We seek the biaxial strain in the (0001) plane at which SiO2 (P3_221) has an in-plane stress of 0.6 GPa, to within 0.2 GPa, and we use Vashishta in LAMMPS to find it. The calculations cover only the settings -2, -1, +1 and +2 %.

We begin at +2 % and obtain 1.4 GPa.
So far the value is too high. Given that more stretching needs more tensile stress, the search turns to -1 %, where the calculation yields -0.8 GPa.
A straight line through the two latest runs meets the target near +0.9 %. The closest setting on offer is +1 %. It returns 0.7 GPa.
Here the result reaches the target of 0.6 GPa within the tolerance, and the search ends.